At which strain along [001] under uniaxial stress does the volume per atom of Si8GeC7 (Pm) come to 11.67 Å³, give or take 0.01 Å³? We answer this with PET-OMat-S runs in UPET. The available settings are limited to 0, +0.75, +1.5 and +2.25 %, and the answer must be sought among these.

At +0.75 % the first run comes out at 11.57 Å³. +2.25 % is the next setting to try, since the current value is too low and stretching a crystal usually gives it more volume. It comes out at 11.67 Å³. Close enough to 11.67 Å³, so we're done.